# Selecting from crystals of space group R3m a crystal of given band gap

We seek, among 10 crystals of space group R3m, a crystal with a band gap of 2.314 eV to within 0.090 eV. Each candidate is calculated in turn with PBE+D3, using Quantum ESPRESSO. The geometries on which these values rest were obtained earlier by relaxation with PBEsol.

Each candidate's mean atomic mass is known beforehand, as the following table shows.

```
candidate    mean atomic mass (u)
GaInAs2                     83.60
InBSbN                      65.35
Mg2Zn3Se2S3                 49.89
NaAgBrCl                    61.55
GaInSb2                    107.02
BaCO3                       39.47
Ga5SbAs3P                   72.61
Al2GaIn2N5                  42.34
Cd2TeSe                    107.85
Hg5SeS4                    121.02
```

Earlier results for crystals of space group R3m show that those with a higher mean atomic mass mostly have a smaller band gap. This guides the choice among the candidates. Taking GaInAs2 as the first candidate, we obtain a band gap of 0.000 eV. This is too low, so a crystal with a lower mean atomic mass comes next: BaCO3, whose mean atomic mass is 39.47 u. It gives 4.613 eV. On a linear estimate from the last two results, the target corresponds to a mean atomic mass of roughly 61.46 u. The closest remaining candidate is NaAgBrCl, at 61.55 u, which yields 2.267 eV. This is the crystal that was sought, and the search ends here.